The task: among 9 crystals of space group I4_1/amd, find one with a c-axis Drude plasma energy of 13.332 eV, give or take 0.300 eV. Each candidate is calculated separately with r2SCAN, using the unnamed plane-wave code. The table below lists the Fermi velocity of each candidate, known from earlier calculations.

```
candidate	mean Fermi velocity (×10⁵ m/s)
Si	13.322
Al	14.614
PtRh	3.851
AgPt	3.385
TiAl	3.380
Sn	13.380
NbAl	4.720
AlAg	10.337
AlPt	10.520
```

This trend holds for crystals of space group I4_1/amd in earlier results: a higher Fermi velocity mostly comes with a higher c-axis Drude plasma energy. It helps us decide which candidate to try. We start with AgPt, which gives 4.351 eV. Since the result is too low, Al comes next. Its Fermi velocity of 14.614 ×10⁵ m/s is higher. The calculation gives 13.230 eV. That matches the target of 13.332 eV, so the search ends with this crystal.